# Searching crystals of space group R3c for a wanted minimum direct gap

Which of 10 crystals of space group R3c has a minimum direct gap of 0.81 eV, within 0.10 eV? We calculate the minimum direct gap with PBEsol in GPAW, one candidate at a time. Here are the values of volume per atom for the candidates, known from earlier calculations.

| candidate | volume per atom (Å³) |
|---|---|
| Cu3PS3 | 16.74 |
| ScAlO3 | 9.81 |
| Ag3PS3 | 20.09 |
| TiMnO3 | 10.46 |
| CsPbF3 | 21.70 |
| ZnSiO3 | 8.49 |
| AlGaO3 | 9.29 |
| Ag3AsSe3 | 22.20 |
| AlBiSe3 | 24.66 |
| Au3PS3 | 20.49 |

We can use what earlier results tell us about crystals of space group R3c. In these, the ones with a larger volume per atom mostly have a smaller minimum direct gap, and this steers the search.

We begin with AlGaO3, which gives 3.77 eV.

The value lies above the target, so we turn to Ag3AsSe3, whose volume per atom of 22.20 Å³ is larger. It comes out at 0.89 eV.

So this crystal is the one we were searching for, and we can stop here.